# Choosing the thickness of a hydrogen-capped film with (110) faces that gives SiC (zinc blende) a wanted electron affinity

The task is to find the thickness of a hydrogen-capped film with (110) faces that gives SiC (zinc blende) an electron affinity of 2.71 eV. The result may differ from the target by 0.02 eV. Each run uses HSE06@PBE in GPAW. All structures had already been relaxed with PBE. This is a different method from the one used for the values. The available settings are limited to 4.6, 6.2, 7.7 and 9.3 Å.

At 4.6 Å, the first run gives 2.14 eV. The first run was made at a setting at one end of the range, and its value was too low, so only settings on one side remain. The next run therefore uses 7.7 Å, which gives 2.67 eV. The last step went the right way but not far enough. The next run is at 9.3 Å, further on. It gives 2.71 eV. That meets the target of 2.71 eV. No further runs are needed.